For WO3 (R-3c) we search for the share of W replaced by Se that gives a lattice parameter a of 4.6825 Å within 0.0300 Å. Each run is a PBEsol calculation in VASP. Only 0, 25, 50, 75 and 100 % are available as settings for a run.

Starting point: 75 %, which gives 4.7817 Å. Too high, but one point says nothing about the direction. A second run at 25 % gives 5.0781 Å.

Drawing a straight line through the last two points puts the target near 92 %. So we go to 100 %, which gives 4.6871 Å. This is close enough to the target of 4.6825 Å, and the search stops after three runs.